## Search over strain along [0001] under uniaxial stress for the target uniaxial stress of MoN (P6_3mc)

At what strain along [0001] under uniaxial stress does the uniaxial stress of MoN (P6_3mc) reach −6.0 GPa, within 1.0 GPa? Calculations with PBE in VASP 6.6.1 were used to find out. Calculations are available only at the following settings: -2, -1, +1 and +2 %.

The search begins at +1 %, which gives 5.9 GPa. The value so far is too high. Since more stretching needs more tensile stress, the next setting to try is −1 %, which gives −5.9 GPa. The search is finished: the result lies within the tolerance, reached in two runs.